# Search for a target maximum zone-centre phonon frequency without LO shift among crystals of space group R3 that contain germanium

Which of 10 crystals of space group R3 that contain germanium has a maximum zone-centre phonon frequency without LO shift of 366.98 cm⁻¹, within 20.00 cm⁻¹? The maximum zone-centre phonon frequency without LO shift is calculated for one candidate at a time with MACE-MPA-0 in MACE 0.3.16. The table lists the mean nearest-neighbour distance of each candidate as obtained in earlier calculations.

```
candidate   mean nearest-neighbour distance (Å)
Mg2WGeO6                                 2.0127
Co3WSi3Ge                                2.3632
Si3Ge3N8                                 1.7785
Fe3MoGe4                                 2.3846
Ni3RuSi3Ge                               2.3824
Pt3RuSi3Ge                               2.5104
Ni3PtGe4                                 2.4899
Ir3RuSi3Ge                               2.5067
Sc2GeSnO6                                2.1053
Pd3RuSi3Ge                               2.5073
```

Candidates are selected according to a trend among crystals of space group R3 that contain germanium: earlier results show that a larger mean nearest-neighbour distance mostly goes with a lower maximum zone-centre phonon frequency without LO shift. Starting with Ni3PtGe4, the result is 197.07 cm⁻¹. To raise the result, Co3WSi3Ge, with a smaller mean nearest-neighbour distance of 2.3632 Å, is calculated next: 379.83 cm⁻¹. This meets the target of 366.98 cm⁻¹ within the tolerance, so the crystal is the one looked for.